## Tuning the volume per atom of Nb4AsP3 (C2) through the biaxial strain in the (001) plane

The aim is to find the biaxial strain in the (001) plane at which the volume per atom of Nb4AsP3 (C2) reaches 15.26 Å³, within 0.04 Å³. Calculations with LDA in VASP 6.6.1 are used to answer this. Only the settings -3, -2, -1 and 0 % were available for the runs.

We start at 0 %, where the calculation yields 15.74 Å³. At this point the result is too high. It is known that stretching a crystal usually gives it more volume. This points the search toward -2 %, where the value is 15.24 Å³. This meets the target of 15.26 Å³ within the tolerance, so the search stops after two runs.